For Al2GaN3 (I4/mmm) we set out to find the strain along [100] under uniaxial stress at which its volume per atom reaches 8.843 Å³, within 0.008 Å³, by calculation with PBEsol in VASP. Only the settings 0, +1, +2 and +3 % were available for runs, and no values between them have been computed.

The first run, at +2 %, gave 8.789 Å³.
Since stretching a crystal usually gives it more volume, and the value found so far was too low, the search shifted to +3 %, where the result was 8.846 Å³.
This lies within the tolerance, so the search ended here after two runs.
Exactly 8.843 Å³ would, on interpolating between the runs, be reached at about +2.95 %.